To find the biaxial strain in the (0001) plane that brings the volume per atom of GaBPN (P-6m2) to 14.176 Å³ (tolerance 0.070 Å³), we ran a series of PBE+D4 calculations in CP2K 2026.2. Within this study, runs can be made at -2.4, -1.2, 0, +1.2 and +2.4 % and at no other setting.

Starting from 0 %, we obtain 14.542 Å³. At this stage the result was too high. It is known that stretching a crystal usually gives it more volume, so -1.2 % was chosen next, giving 14.200 Å³. Since this result is within the tolerance, no further runs were needed. In total, the search took two runs.